**How a crystal with a target elastic constant C44 is picked out from crystals of space group I4mm that contain oxygen**

The question is which of 11 crystals of space group I4mm that contain oxygen has an elastic constant C44 of 100.1 GPa, within 2.0 GPa. It is answered by calculating the elastic constant C44 of the candidates one by one, with MACE-MPA-0 in MACE 0.3.16. The table below gives the formation energy for each candidate, as obtained in earlier calculations.

```json
[
  {"candidate": "HfNbPb2O6", "formation energy (eV/atom)": -2.394},
  {"candidate": "Ba3ZrHfO7", "formation energy (eV/atom)": -3.333},
  {"candidate": "CaLaAlO4", "formation energy (eV/atom)": -3.346},
  {"candidate": "LaBiTeO2", "formation energy (eV/atom)": -2.078},
  {"candidate": "ScBiTeO2", "formation energy (eV/atom)": -1.915},
  {"candidate": "ZrTi2N2O", "formation energy (eV/atom)": -1.949},
  {"candidate": "Sr3HfRuO7", "formation energy (eV/atom)": -2.746},
  {"candidate": "LaGdCuO4", "formation energy (eV/atom)": -2.787},
  {"candidate": "YBiTeO2", "formation energy (eV/atom)": -2.034},
  {"candidate": "KNa2AgO2", "formation energy (eV/atom)": -1.092},
  {"candidate": "BaSrCa2Sb2O", "formation energy (eV/atom)": -1.693}
]
```

In earlier results for crystals of space group I4mm that contain oxygen, crystals with a higher formation energy mostly showed a lower elastic constant C44. Candidates are therefore picked with this trend in mind.

The search is started with Ba3ZrHfO7. Its elastic constant C44 comes out as 52.9 GPa. The value is too low. The next candidate is therefore CaLaAlO4, whose formation energy of -3.346 eV/atom is lower, and 100.4 GPa is found for it. This result lies within the tolerance, and the search among the crystals is stopped here after two runs.